This search looked for a crystal among 13 crystals that contain carbon with a minimum direct gap of 3.562 eV, within 0.100 eV. The minimum direct gap was computed one candidate at a time, with LDA in ABINIT 10.8.3. All crystals had first been relaxed with PBE, and these structures were then used for the calculations.

The mean atomic mass of each candidate was already known and is listed in the following table.

```json
[
  {"candidate": "NbGaC2 (R3m)", "mean atomic mass (u)": 46.66},
  {"candidate": "GeSiC2 (P6_3mc)", "mean atomic mass (u)": 31.18},
  {"candidate": "Si3CO8 (C2)", "mean atomic mass (u)": 18.69},
  {"candidate": "SiC (P3m1)", "mean atomic mass (u)": 20.05},
  {"candidate": "TiSiC2 (P3m1)", "mean atomic mass (u)": 24.99},
  {"candidate": "SiPbC2 (P6_3mc)", "mean atomic mass (u)": 64.83},
  {"candidate": "VGaC2 (R3m)", "mean atomic mass (u)": 36.17},
  {"candidate": "SnC3 (P-4m2)", "mean atomic mass (u)": 38.69},
  {"candidate": "SrC2 (I4/mmm)", "mean atomic mass (u)": 37.21},
  {"candidate": "TaGaC2 (R3m)", "mean atomic mass (u)": 68.67},
  {"candidate": "SiC7 (P-43m)", "mean atomic mass (u)": 14.02},
  {"candidate": "Si5SnC6 (P31m)", "mean atomic mass (u)": 27.60},
  {"candidate": "SiC7 (P3m1)", "mean atomic mass (u)": 14.02}
]
```

The choice was guided by earlier results for crystals that contain carbon, in which a higher mean atomic mass was mostly found together with a smaller minimum direct gap.

1. The first candidate was SiPbC2, with a calculated minimum direct gap of 0.807 eV.
2. Since the result was below the target, I moved to a lower mean atomic mass and took GeSiC2 (31.18 u). This gave 3.557 eV.

This was the crystal that was being looked for, so the search ended.